**Setting the isotopically pure lattice thermal conductivity at 300 K of BAs (zinc blende): a search over biaxial strain in the (001) plane**

BAs (zinc blende): the biaxial strain in the (001) plane is sought at which the isotopically pure lattice thermal conductivity at 300 K equals 1176.1 W/(m K) within 10.0 W/(m K). Runs use PBEsol in GPAW. The available settings are limited to -1.5, 0, +1.5 and +3 %.

The search begins at 0 %, with a result of 1338.0 W/(m K).

Since the value is too high and a single run gives no direction, the next run is at +1.5 %. Result: 1287.8 W/(m K).

Not far enough yet. Continuing in the same direction to +3 %: 1176.4 W/(m K).

This is within tolerance. The search ends.